For Al2SiGeO7 (Cm), the mean nearest-neighbour distance is to reach 1.669 Å, within 0.001 Å. The biaxial strain in the (001) plane needed for this is found with rigid-ion Morse calculations in LAMMPS. Runs are available only at -2.25, -1.5, -0.75 and 0 %.

At 0 %, the first run gives 1.679 Å. So far the value is too high. It is known that stretching a crystal usually moves its atoms apart. The search therefore moves to -1.5 %, which gives 1.674 Å.

The direction was right, but the step was too small. A run further on, at -2.25 %, gives 1.669 Å. With this, the target is reached. Three runs were needed in total.